### A search among crystals that contain nitrogen for a chosen density

Which of 12 crystals that contain nitrogen has a density of 10.078 g/cm³, within 0.200 g/cm³? The density is calculated for one candidate at a time, with MACE-MPA-0 in MACE.

The mean atomic mass of each candidate is already known:

| candidate | structure | mean atomic mass (u) |
|---|---|---|
| HfMoCN | P3m1 | 75.1 |
| TaNO | P2_1/c | 70.3 |
| ZrMo3N4 | P2/m | 54.4 |
| Nb5C2N3 | R-3m | 53.1 |
| Cr3SnN | Pm-3m | 57.7 |
| Y2Sc2InN5 | R3m | 45.3 |
| Nb4VAlN6 | P3m1 | 44.5 |
| ScGa2InN4 | P2/m | 44.4 |
| ZrWN | P3m1 | 96.4 |
| Lu3InN4 | C2/m | 87.0 |
| HfMo3N4 | I4/mmm | 65.3 |
| TaNbCN | R3m | 75.0 |

For crystals that contain nitrogen, earlier results help. When the mean atomic mass is higher, the density is mostly higher as well. The choice follows this trend. We start with Nb5C2N3. The result is 7.883 g/cm³. That is too low. So a crystal with a higher mean atomic mass comes next: TaNO, whose mean atomic mass is 70.3 u. It gives 10.747 g/cm³. The linear estimate is a mean atomic mass of about 66.3 u. Nearest among the rest is HfMo3N4, with 65.3 u. Its result is 9.995 g/cm³. Close enough. This is the crystal with a result near 10.078 g/cm³, and no more candidates are needed.